# Reaching a set volume per atom in AlIr (CsCl type) by adjusting the pressure

This section searches for the pressure at which AlIr (CsCl type) has a volume per atom of 13.588 Å³, within 0.020 Å³. The runs use PBE in ABINIT. The data set covers 0, 2, 4 and 8 GPa and no intermediate settings.

A first calculation at 0 GPa yields 13.717 Å³. So far the result is too high, and pressure lowers the volume per atom. This points to 4 GPa as the next setting. It gives 13.492 Å³. Drawing a straight line through the last two results puts the target near 2.3 GPa. The closest setting on offer, 2 GPa, gives 13.602 Å³. That result is close enough to 13.588 Å³, and the search stops after three runs.